Mo4Te5S3 (Cm): adjusting share of S replaced by Se to reach a given band gap

The question is which share of S replaced by Se gives Mo4Te5S3 (Cm) a band gap of 0.956 eV, allowing a deviation of 0.020 eV. I answer it with GPAW 26.7.0, at the HSE06@PBE level. Before these calculations I relaxed the crystal structures with a different method, r2SCAN+rVV10. For this question I am restricted to runs at 0, 33.3, 66.7 and 100 %.

Beginning with 100 %, I get 1.018 eV.

I began at an extreme setting, and the value came out too high. That leaves the settings on a single side, and of these I take 33.3 % next. The result is 0.855 eV.

Drawing a straight line through the two latest results, I expect the target at roughly 75 %. The nearest setting I can use is 66.7 %. It gives 0.920 eV.

No available setting meets the target. The neighbouring settings 66.7 % and 100 % give results on either side of 0.956 eV, and neither is close enough. I report 66.7 % as the closest, with 0.920 eV, and estimate by linear interpolation that the target would be reached at about 79 %.